Calculations with PBEsol in GPAW are used to find the share of C replaced by P at which the lattice parameter a of WMoC2 (Pmm2) equals 2.843 Å to within 0.005 Å. The available settings are limited to 0, 6.25, 12.5 and 25 %, and no runs are possible in between.

A first run at 25 % gives a value of 2.913 Å. Setting 6.25 % was chosen next. The first run, at the end of the available range, had given a value above the target, which leaves only settings on one side. The run with 6.25 % gives 2.841 Å. This meets the target: at 6.25 % the value is 2.841 Å, after two runs.